We sought the crystal among 14 germanium vacancies in crystals that contain germanium whose defect formation energy is 2.08 eV, within 0.40 eV. The defect formation energy was calculated for one candidate at a time with MACE-MPA-0 in MACE.

Previous calculations give the outward shift of the neighbours of all candidates. They are summarised in the table that follows.

```
candidate     crystal structure                                                defect  mean outward shift of neighbours (Å)
Ge3C                      P-6m2            Ge vacancy (site 3 of 3), cell of 31 atoms                                  -0.5
SiGeO4                 P2_12_12                          Ge vacancy, cell of 23 atoms                                   0.1
Cs2TiGe3O9               P6_3/m                          Ge vacancy, cell of 29 atoms                                   0.1
SiGe                         Cm            Ge vacancy (site 4 of 6), cell of 35 atoms                                  -0.3
SiGe2SnO8                  Pmmm            Ge vacancy (site 2 of 2), cell of 35 atoms                                   0.1
Ge2SiN4                  P2_1/m            Ge vacancy (site 1 of 2), cell of 27 atoms                                   0.0
Ge2Sn4Te3Se3                 Pm  Ge vacancy (next to 1 Se and 5 Te), cell of 23 atoms                                   0.0
Pt8Si5Ge3                    Pm  Ge vacancy (next to 2 Ge and 6 Pt), cell of 31 atoms                                   0.0
SiGeSn                     P3m1  Ge vacancy (next to 1 Ge and 3 Sn), cell of 35 atoms                                  -0.4
SiGe5C2                    P3m1  Ge vacancy (next to 3 Ge and 1 Si), cell of 31 atoms                                  -0.4
SiGe7                      Pmm2            Ge vacancy (site 5 of 5), cell of 31 atoms                                  -0.3
Ti5Ge3                 P6_3/mcm                          Ge vacancy, cell of 31 atoms                                   0.0
MgZnGe2O6                    R3            Ge vacancy (site 1 of 2), cell of 39 atoms                                   0.2
Si3Ge2C                    P3m1            Ge vacancy (site 1 of 2), cell of 23 atoms                                  -0.4
```

Earlier results for germanium vacancies in crystals that contain germanium show that those with a larger outward shift of the neighbours mostly have a higher defect formation energy. This trend guides the choice of candidates. The first candidate was the Ge vacancy in SiGe2SnO8, with a defect formation energy of 10.43 eV. With the result above the target, we turned to the Ge vacancy in SiGeSn, whose outward shift of the neighbours of -0.4 Å is smaller. It yielded 0.80 eV. With the result below the target, we turned to the Ge vacancy in SiGe, whose outward shift of the neighbours of -0.3 Å is larger. It yielded 2.28 eV. It is therefore the crystal that was looked for. The search required three runs.